### Which of the crystals of three elements comes closest to a target density?

Which of 11 crystals of three elements has a density of 11.2 g/cm³, within 0.3 g/cm³? The density is calculated with PBE in GPAW, one candidate at a time. To guide the search, we use the mean atomic mass of each candidate, which is already available:

| candidate | structure | mean atomic mass (u) |
|---|---|---|
| GaHgSe2 | I-42m | 107.06 |
| Ga3InN4 | P3m1 | 47.50 |
| FeWB8 | C2/m | 32.62 |
| ZrNbGe2 | Immm | 82.35 |
| SiGeO4 | Cm | 27.45 |
| Ni4Te3Se | P-3m1 | 87.07 |
| SiGe2Sn | I-42d | 73.01 |
| W3Si2Ge4 | Fmm2 | 99.80 |
| SnAsF | half-Heusler | 70.88 |
| Hf3AlN | Cmcm | 115.29 |
| Hf3TiO8 | P2/m | 59.28 |

For crystals of three elements, earlier results suggest that the density tends to be higher when the mean atomic mass is higher. We let this guide the search.

For the first candidate, Ni4Te3Se, we obtain a density of 8.2 g/cm³. Since the value is too low, we look for a higher mean atomic mass. Hf3AlN, at 115.29 u, gives 11.3 g/cm³. That matches the target of 11.2 g/cm³, and the search is complete.